### Search among crystals that contain rubidium for a chosen linear thermal expansion coefficient at 300 K

Among 10 crystals that contain rubidium, one is sought whose linear thermal expansion coefficient at 300 K lies within 0.9 ×10⁻⁶/K of 37.2 ×10⁻⁶/K. Candidates are calculated one after the other, using PET-OMAD-S in UPET 0.3.1.

Earlier calculations provide these values of the shear modulus:

<table>
<tr><th>candidate</th><th>shear modulus (GPa)</th></tr>
<tr><td>RbBiS2 (R-3m)</td><td>23.3</td></tr>
<tr><td>RbZnF3 (cubic perovskite)</td><td>37.9</td></tr>
<tr><td>RbMgF3 (cubic perovskite)</td><td>44.4</td></tr>
<tr><td>RbKBr2 (P4/mmm)</td><td>7.3</td></tr>
<tr><td>Rb4I3Br (Pm-3m)</td><td>5.2</td></tr>
<tr><td>RbAuTe (P6_3/mmc)</td><td>15.8</td></tr>
<tr><td>Rb2S (antifluorite)</td><td>7.3</td></tr>
<tr><td>Rb2IBr (P4/mmm)</td><td>5.9</td></tr>
<tr><td>Rb6TeSe2 (Immm)</td><td>6.0</td></tr>
<tr><td>CsRbPdC2 (P3m1)</td><td>14.0</td></tr>
</table>

Within crystals that contain rubidium, the linear thermal expansion coefficient at 300 K is mostly smaller where the shear modulus is higher. Earlier results show this trend. It guides which candidate comes next. Starting with Rb6TeSe2 gives 27.2 ×10⁻⁶/K. Below the target. The search turns to Rb4I3Br, whose shear modulus is 5.2 GPa, a lower value. Its result is 52.9 ×10⁻⁶/K. Above the target. The search turns to Rb2IBr, whose shear modulus is 5.9 GPa, a higher value. Its result is 40.2 ×10⁻⁶/K. Search closed without a match after three runs. The results so far and the search rule put the wanted shear modulus between 5.9 GPa and 6.0 GPa. No untried candidate has a shear modulus in that interval. The closest result was that of Rb2IBr, at 40.2 ×10⁻⁶/K.